# Selection of crystals of space group P4/mmm by density

The question addressed here is which of 12 crystals of space group P4/mmm has a density of 5.57 g/cm³, within 0.30 g/cm³. The density is calculated for one candidate at a time with rSCAN in VASP 6.6.1.

Each candidate's mean atomic mass has been determined previously and is shown below.

```
candidate   mean atomic mass (u)
BaAl2SnO6                   40.6
LiGaO2                      27.2
CaCdO2                      46.1
BaZrFe2O6                   43.6
BaZrAl2O6                   37.9
ZrTi2Pb3O9                  63.5
CsPbBrCl2                   98.2
FeAg                        81.9
CoRu2W                     111.2
ReMo3                      118.5
TaNbC2                      74.5
YGaN2                       46.7
```

For crystals of space group P4/mmm, the mean atomic mass and the density have been found to rise together in most cases, which informs the selection of the next candidate.

Starting with BaAl2SnO6, the calculated density amounts to 6.37 g/cm³. The value lies above the target. The next candidate is therefore BaZrAl2O6, with a lower mean atomic mass of 37.9 u, and its calculation yields 6.03 g/cm³. As the result is too high, LiGaO2 is chosen next, its mean atomic mass of 27.2 u being lower. It produces 5.45 g/cm³. The result matches the target of 5.57 g/cm³, so this crystal is the one sought, found after three runs.